I wanted to find the pressure at which Hf3Se5S (P3m1) had a density of 7.83 g/cm³, to within 0.03 g/cm³, and ran PBE+D3(BJ) calculations in GPAW to find it. Only the settings 0, 1, 2 and 4 GPa were available for runs, so I could not check anything in between.

I started at 0 GPa, which gave 7.48 g/cm³. The result so far was too low, and pressure raises the density. That pointed to 2 GPa as the next setting, which gave 7.85 g/cm³. With that run inside the tolerance, the search was complete after two runs.